At which biaxial strain in the (11-20) plane does the mean nearest-neighbour distance of HfTiN2 (P-6m2) come to 2.1206 Å, within 0.0030 Å? We answer this with PBEsol calculations in VASP. Runs are available at -3, -2, -1 and 0 % and at no other setting.

A first calculation at −3 % gives 2.0995 Å. It is known that stretching a crystal usually moves its atoms apart. As the present result is too low, the search continues with −1 % and finds 2.1435 Å. Drawing a straight line through the last two results places the target near −2.0 %. We take −2 %, the nearest setting we can use, and obtain 2.1209 Å. That meets the target of 2.1206 Å within the tolerance, and the search stops after three runs.